## Finding the pressure at which Ru (hcp) reaches a target change in volume per atom

The question addressed here is which pressure brings the change in volume per atom of Ru (hcp) to -0.57 %, to within 0.08 %, and it is answered by a series of WC calculations with SIESTA 5.4.2. Within the present set of calculations, the setting can take only the values 2, 4, 6 and 8 GPa, and values in between are not accessible.

We begin at 4 GPa, where the calculation yields -1.08 %. Because the value is too low and the direction of the change is not yet known, a second calculation is carried out at 2 GPa, giving -0.58 %. Since this falls inside the tolerance, the search ends, after two runs in total.